The aim is to find the biaxial strain in the (0001) plane at which WS2 (P6_3/mmc) has a minimum direct gap of 1.44 eV, to within 0.02 eV. The runs use PBE in CP2K. Before these calculations, the structures were relaxed with PBE+D3(BJ). The settings available for the runs are 0, +1.2, +2.4 and +3.6 %, and no others.

The search opens with a run at 0 %, which gives 1.85 eV. The value from the first run, made at the extreme setting, is too high. With only one direction left, we take +2.4 % next. The result is 1.55 eV.

A straight line through the last two runs reaches the target at about +3.3 %. The nearest available setting is +3.6 %, which gives 1.43 eV. This is within the tolerance, so the search ends here.